### Share of S replaced by Se required for a target effective electron mass in HgSbS3 (single layer)

The target is an effective electron mass of 0.319 mₑ for HgSbS3 (single layer), within 0.010 mₑ, and the setting to be found is the share of S replaced by Se. All runs use PBEsol+D3 in PySCF 2.15.1. The structures used here come from an earlier relaxation with PBEsol. Calculations can be run only at the following settings: 0, 33.3, 66.7, 83.3 and 100 %.

The search begins at 0 %. The result is 0.363 mₑ.
The starting setting sat at the edge of what is available, and the value it produced is too high. That leaves only settings on one side. Running 66.7 % next gives 0.207 mₑ.
A linear estimate from the last two runs puts the target at about 19 %. We run the nearest available setting, 33.3 %, and get 0.316 mₑ.
That is within the accepted range of the target, so the search finishes here.

The table below lists every run described above, in the order in which they were carried out.

| share replaced (%) | electron mass (mₑ) |
|---|---|
| 0 | 0.363 |
| 66.7 | 0.207 |
| 33.3 | 0.316 |